**The mean nearest-neighbour distance of InSb (zinc blende) as a function of share of In replaced by Ga**

At which share of In replaced by Ga does the mean nearest-neighbour distance of InSb (zinc blende) come to 2.65 Å, within 0.01 Å? We answer this with calculations using PET-OMat-S+D3(BJ) in UPET 0.3.1. Calculations were possible only at 0, 25, 50, 75 and 100 %.

Our first run is at 50 %, and it comes out at 2.71 Å.

Since the value is too high and one run leaves the direction open, we add a run at 100 %, giving 2.65 Å. That is close enough to the target of 2.65 Å, and the search stops after two runs.